The task was to find the pressure at which the minimum direct gap of ScInO3 (R3c) reached 2.962 eV, within 0.020 eV. This was determined with PBEsol calculations in CP2K. The available runs covered 0, 3, 6, 9 and 12 GPa, and nothing in between or beyond.

The search started at 0 GPa, which gave 2.652 eV. The search started from an end setting, where the value was found to be too low. This left settings on one side only. 6 GPa followed and yielded 2.825 eV. The last two runs, joined by a straight line, indicated about 10.8 GPa. At 12 GPa, the closest available, the result was 2.971 eV. The result met the target of 2.962 eV within the tolerance, so no further runs were made.

The runs described above are listed below in the order in which they were carried out.

| pressure (GPa) | minimum direct gap (eV) |
|---|---|
| 0 | 2.652 |
| 6 | 2.825 |
| 12 | 2.971 |